For WSe2 (P6_3/mmc), the biaxial strain in the (0001) plane is varied until the in-plane stress reaches -2.55 GPa within 0.50 GPa. All runs use PBE+D3(BJ) in VASP 6.6.1. The set of permitted settings is limited to -2, -1, +1 and +2 %.

A first calculation at +2 % gives 4.32 GPa. It is known that more stretching needs more tensile stress. As the value so far is too high, -1 % is the appropriate next setting. It yields -2.42 GPa. This is within the tolerance of the target, and the search ends after two runs.